Target: a band gap of 2.065 eV, with a tolerance of 0.100 eV. Candidates: 13 crystals that contain tellurium. Each is calculated in turn with G0W0@LDA in ABINIT. The crystal structures had been relaxed with PBEsol before these calculations.

The mean atomic masses of all candidates are available beforehand and listed here:

```
candidate     structure  mean atomic mass (u)
K3TeF             Pm-3m                    53
BaTe          rock salt                   132
ZnCdTe2           P-4m2                   108
MgHgTe2            P3m1                   120
PbTe           P6_3/mmc                   167
CsKMgTe2          P-4m2                    90
CaTe          rock salt                    84
MgCd2Te3           P3m1                   105
Mg3Te2Se           P3m1                    68
Pb2TeS             R-3m                   144
ZnTe        zinc blende                    96
MgCd2Te2Se         P3m1                    97
MgTe        zinc blende                    76
```

The choice is guided by earlier results for crystals that contain tellurium, where a higher mean atomic mass mostly went along with a smaller band gap.

For Pb2TeS, the first crystal calculated, the band gap is 0.713 eV. Because the result is too low, MgCd2Te3 is calculated next. Its mean atomic mass of 105 u is lower, and it yields 1.804 eV. The linear estimate from the last two results points to a mean atomic mass near 96 u. The nearest remaining crystal is ZnTe (96 u), which gives 2.062 eV. This is the crystal we were looking for, so the search ends here.